For Mg2GeSnP4 (I-4), we search for the share of P replaced by As that gives a longitudinal speed of sound of 5.645 km/s within 0.060 km/s. The runs use PBEsol in the unnamed code. Calculations are available only at 0, 25, 50, 75 and 100 %.

The search begins at 75 %, with a result of 4.665 km/s. The result is too low. To find the direction, we run at 50 % and obtain 4.929 km/s. The value moved the right way but not far enough. Going on to 25 % gives 5.242 km/s. The change was in the right direction but too small. We go further, to 0 %, and obtain 5.607 km/s. This value is close enough to 5.645 km/s. The search is complete after four runs.